## Selecting from crystals of space group F-43m by their maximum zone-centre phonon frequencies without LO shift

This section searches 8 crystals of space group F-43m for one with a maximum zone-centre phonon frequency without LO shift of 375 cm⁻¹, to within 3 cm⁻¹. Candidates are calculated one at a time with r2SCAN in GPAW.

The table below lists the candidates together with their mean atomic mass, which is already known.

```
candidate  mean atomic mass (u)
Li2CuSn                    49.0
Li2InCd                    60.3
Li2InPd                    58.8
Li2InNi                    46.8
Li2AuSn                    82.4
LiCdPtSn                  108.3
AlCuAgPd                   76.2
Li2AgSn                    60.1
```

Earlier results suggest a useful rule for crystals of space group F-43m: where the mean atomic mass is higher, the maximum zone-centre phonon frequency without LO shift is mostly lower. The search followed this rule in choosing candidates.

The search begins with Li2AgSn, for which the calculation gives 334 cm⁻¹.

The value falls short of the target, and the search therefore moves to a lower mean atomic mass. For Li2InNi, with a mean atomic mass of 46.8 u, the result is 408 cm⁻¹.

By a linear estimate from the last two runs, the target lies at a mean atomic mass of about 52.7 u. The calculation for the nearest remaining candidate, Li2CuSn with 49.0 u, gives 382 cm⁻¹.

As this is above the target, the next candidate is Li2InPd, whose mean atomic mass of 58.8 u is higher. Its calculation yields 374 cm⁻¹.

The result agrees with the target of 375 cm⁻¹ within the tolerance, and the search among the crystals ends here.